For CuAu3Sn4 (C2/m), we look for the biaxial strain in the (001) plane that brings the volume per atom to 22.524 Å³, allowing a tolerance of 0.020 Å³. Each run is a calculation with PBE in VASP 6.6.1. It is worth stating the constraint explicitly: the only settings available for runs are -3, -2, -1 and 0 %.

The first run, at −3 %, gives 22.201 Å³. The value so far is too low. Since stretching a crystal usually gives it more volume, the next setting should lie on the side this indicates, and so we take −1 %, which gives 22.525 Å³. That lies within the tolerance of the target, so the search ends here.